The question in this part is which of 10 crystals of space group R-3m has a density of 10.1 g/cm³, within 0.3 g/cm³, where the density is calculated for one candidate at a time with SevenNet-l3i5 in SevenNet.

The following table gives the mean atomic mass of each candidate, which was known before the search.

```
candidate,mean atomic mass (u)
Zr2V2C3N,41.8
NiPd,82.6
Mn2HgIr4Ge,144.0
Ta8C5,116.0
Zr4TiN5,48.3
Gd2TeSe,130.3
BaZnO2,58.7
Ni,58.7
GdOF,64.1
Bi4Te3,174.1
```

For crystals of space group R-3m, earlier results indicate that a higher mean atomic mass usually goes together with a higher density. This helped in deciding which candidate to try.

The search begins with Mn2HgIr4Ge, for which the calculation gives 16.2 g/cm³.

This is too high, so the next candidate should have a lower mean atomic mass: GdOF, with a mean atomic mass of 64.1 u, which gives 7.5 g/cm³.

The last two results give a straight line that reaches the target at a mean atomic mass of roughly 88.0 u, and NiPd, whose mean atomic mass of 82.6 u is nearest among those left, gives 10.2 g/cm³.

That is within the tolerance, which identifies this crystal as the one being searched for.